### Finding a crystal with a chosen density among crystals of space group P4/nmm

Among 15 crystals of space group P4/nmm, we want the one that reaches a density of 4.27 g/cm³, within 0.40 g/cm³. We compute the density with PET-OMAD-S in UPET, one crystal after another. The mean atomic mass is known for each crystal, and we list it below:

\begin{tabular}{lr}
\hline
candidate & mean atomic mass (u) \\
\hline
ZrAg & 99.5 \\
TaVSi & 86.7 \\
AgMo & 101.9 \\
HfAg & 143.2 \\
TiAg & 77.9 \\
MoO3 & 36.0 \\
CuAg & 85.7 \\
LiAl2Hg2 & 92.4 \\
ZrTaC2 & 74.0 \\
ZrCuSiAs & 64.4 \\
CaClF & 31.5 \\
SrAgSF & 61.6 \\
AgAu & 152.4 \\
AlCu & 45.3 \\
LiZr & 49.1 \\
\hline
\end{tabular}

For crystals of space group P4/nmm, earlier results tell us something useful: when the mean atomic mass is higher, the density is mostly higher too. So we let the mean atomic mass steer the search.

First up is ZrTaC2. It comes out at 10.49 g/cm³. The result is above the target, so we go for a lower mean atomic mass. With CaClF, at 31.5 u, we get 3.14 g/cm³. The linear estimate from our last two results points to a mean atomic mass of about 38.0 u. We take MoO3, nearest at 36.0 u, and get 4.25 g/cm³. That matches what we want, so this crystal is our answer.